The target is a band gap of 1.05 eV for ZnGeP2 (chalcopyrite), with a tolerance of 0.01 eV. The shear strain ε_xz is varied between runs, each calculated with PBEsol in the unnamed plane-wave code. At settings other than 0, +0.4, +0.8, +1.2 and +1.6 %, no runs could be done.

The calculation at 0 % serves as a starting point and gives 1.07 eV. The first run was made at one end of the available range of settings, and its value was too high. Only settings on one side therefore remain, and the next run, at +0.4 %, gives 1.05 eV. This lies within the tolerance, and the search ends after two runs.